ScNbO4 (Cmmm): transverse strain against strain along [100] under uniaxial stress

Runs with PBEsol in VASP are used to find the strain along [100] under uniaxial stress at which ScNbO4 (Cmmm) reaches a transverse strain of −0.105 %. A deviation of up to 0.020 % is accepted. The settings available for runs are -1.6, -0.8, +0.8 and +1.6 %, and no others.

First run: at −0.8 %, the value is 0.124 %. The current value is too high. The next setting follows from physics, because a crystal that is stretched in one direction usually shrinks across it. We choose +1.6 %. It yields −0.220 %. Drawing a straight line through the last two results gives about +0.80 %. The nearest setting we can use is +0.8 %. There the value is −0.112 %. This falls within the tolerance of the target value, −0.105 %. The search ends after three runs.